### Setting the volume per atom of Ni4Si3Ge (R3) by adjusting the biaxial strain in the (0001) plane

The task is to find the biaxial strain in the (0001) plane at which Ni4Si3Ge (R3) has a volume per atom of 11.951 Å³, to within 0.004 Å³. The volume per atom is calculated with SevenNet-l3i5 in SevenNet. Keep in mind that the crystal can be computed at -1, -0.5, 0, +0.5 and +1 % only.

We start at 0 %. The result is 11.904 Å³. It is known that stretching a crystal usually gives it more volume. Since the value so far is too low, this points the search toward +0.5 %, and that setting gives 11.927 Å³. The linear estimate from the last two runs is about +1.02 %. The closest setting we can use is +1 %, and there the result is 11.950 Å³. This is within the tolerance of the target, so the search ends here.